### Screening films that contain platinum by maximum atomic spin moment

Using PBE in Quantum ESPRESSO, the maximum atomic spin moment was calculated for one candidate at a time, to find which of 14 films that contain platinum reaches 3.3 μB, within 0.1 μB.

For reference, here is the density of states near the Fermi level of every candidate, taken from previous calculations.

<table>
<tr><th>candidate</th><th>crystal structure</th><th>film</th><th>DOS within 0.2 eV of the Fermi level (states/eV per atom)</th></tr>
<tr><td>CoPt(11-20)</td><td>R-3m</td><td>5.4 Å</td><td>1.309</td></tr>
<tr><td>Ni2Pt(100)</td><td>Immm</td><td>5.3 Å</td><td>1.931</td></tr>
<tr><td>Ni2Pt3(001)</td><td>–</td><td>10 Å, Ni at the surface</td><td>1.513</td></tr>
<tr><td>Ni3AuPt(100)</td><td>–</td><td>8 Å, Au at the surface</td><td>1.584</td></tr>
<tr><td>AlCoNi3Pt(100)</td><td>–</td><td>13 Å, Al at the surface</td><td>1.135</td></tr>
<tr><td>CoNi3PtRu(100)</td><td>–</td><td>13 Å, Ru at the surface</td><td>1.367</td></tr>
<tr><td>Fe2NiPt(110)</td><td>Pmmm</td><td>8.6 Å</td><td>0.887</td></tr>
<tr><td>CoNi3Pt2(100)</td><td>–</td><td>13 Å, Pt at the surface</td><td>1.393</td></tr>
<tr><td>NiPt2Mo(100)</td><td>–</td><td>9 Å, Ni at the surface</td><td>1.163</td></tr>
<tr><td>MnPt3(111)</td><td>Cu3Au type</td><td>11.3 Å</td><td>0.905</td></tr>
<tr><td>CoNi3PdPt(100)</td><td>–</td><td>13 Å, Pd at the surface</td><td>1.389</td></tr>
<tr><td>MnFeCoPt(110)</td><td>P4mm</td><td>4.1 Å</td><td>0.597</td></tr>
<tr><td>Co2Pt5Mo3(100)</td><td>–</td><td>11 Å, Co at the surface</td><td>1.061</td></tr>
<tr><td>Ni3PdPt(100)</td><td>–</td><td>8 Å, Pd at the surface</td><td>1.639</td></tr>
</table>

Among films that contain platinum, a higher density of states near the Fermi level has mostly gone with a smaller maximum atomic spin moment in earlier results, and the search uses this.

A first calculation for NiPt2Mo(100) yields a maximum atomic spin moment of 0.1 μB.

Since the value is too low, the next candidate should have a lower density of states near the Fermi level. That is MnFeCoPt(110), at 0.597 states/eV per atom, and it yields 3.8 μB.

Since the value is too high, the next candidate should have a higher density of states near the Fermi level. That is Fe2NiPt(110), at 0.887 states/eV per atom, and it yields 3.0 μB.

The search ends without a crystal to report. Its rule and the results so far say the density of states near the Fermi level should lie between 0.597 states/eV per atom and 0.887 states/eV per atom, yet every candidate left untried falls outside that range. The nearest result was 3.0 μB, for Fe2NiPt(110). The target had been 3.3 μB, and three runs were made in total.